### Searching among crystals of space group P-6m2 that contain sulfur for a target density

Among 9 crystals of space group P-6m2 that contain sulfur, one is sought with a density of 6.8 g/cm³, within 0.1 g/cm³. Since each density must be calculated with r2SCAN+D3(BJ) in VASP 6.6.1, the candidates are taken one by one.

The mean atomic mass is already known for each candidate and is listed below.

| candidate | mean atomic mass (u) |
|---|---|
| HfWS4 | 82 |
| WMo2S6 | 63 |
| MoSnS4 | 57 |
| TiMo3S8 | 49 |
| HfMo3S8 | 60 |
| ZrMo3S8 | 53 |
| ZrReTe2S2 | 99 |
| WSnSe2S2 | 87 |
| GaInS2 | 62 |

Earlier results for crystals of space group P-6m2 that contain sulfur show that those with a higher mean atomic mass mostly have a higher density. This guides the choice of the next candidate. The search opens with ZrMo3S8. Its density is 4.7 g/cm³. This is too low, so a crystal with a higher mean atomic mass is chosen next: WSnSe2S2, with a mean atomic mass of 87 u. It gives 6.8 g/cm³. This crystal is therefore the one that was sought, and the search ends here.